The question was at which biaxial strain in the (100) plane the band gap of Al4Sb2AsP (Cm) reached 0.345 eV, within 0.006 eV. We answered it with PBEsol calculations in VASP. The available settings were -1, 0, +1 and +2 %. No others could be used.

A first run at 0 % came out at 0.386 eV. This was too high. With one run only, the direction was unknown. A run at +2 % gave 0.297 eV.

We drew a straight line through the last two results. It hit the target near +0.9 %. We ran the closest setting, +1 %, and got 0.343 eV. This lay within the tolerance of the target, so we stopped.